**Search over biaxial strain in the (100) plane for a target volume per atom in Y2TaNbO8 (C2)**

We looked for the biaxial strain in the (100) plane at which Y2TaNbO8 (C2) has a volume per atom of 12.37 Å³, to within 0.02 Å³, using MACE-MPA-0 in MACE. Runs were only possible at -2.25, -1.5, -0.75 and 0 %.

A first run was made at -1.5 % and gave 12.50 Å³. Because stretching a crystal usually gives it more volume and the last result was too high, the next setting followed directly: -2.25 %. Its run gave 12.38 Å³. This was close enough to 12.37 Å³, which ended the search after two runs.